## Tuning the mean nearest-neighbour distance of NbV3Se8 (C2/m) by share of V replaced by Ta

Which share of V replaced by Ta gives NbV3Se8 (C2/m) a mean nearest-neighbour distance of 2.521 Å, within 0.003 Å? Runs with PET-OMat-S in UPET 0.3.1 settle it. You can run the calculation at 0, 33.3, 66.7 and 100 %, but at no other setting.

The first run, at 100 %, gives 2.567 Å.
Since the first run, at an extreme setting, came out too high, the search can only move in one direction. 33.3 % is next and yields 2.523 Å.
That meets the target 2.521 Å within the tolerance. Search complete after two runs.